The task is to find the thickness of a film with (11-20) faces that brings the minimum direct gap of MgZn2CdS4 (P3m1) to 3.1 eV, within 0.1 eV, using PBE+D3(BJ) in GPAW 26.7.0. For the structures, we used ones already relaxed with PBEsol, a separate method from the one used here. Before guessing, remember that the setting can only be 3.9, 5.9, 7.8 and 9.8 Å, because those are the runs we are able to do.

At 7.8 Å, the first calculation comes out at 2.5 eV. Too low, then. With a single point there's no telling which direction helps, so we try 3.9 Å and get 3.1 eV. So 3.9 Å is our answer, with 3.1 eV, found in two runs.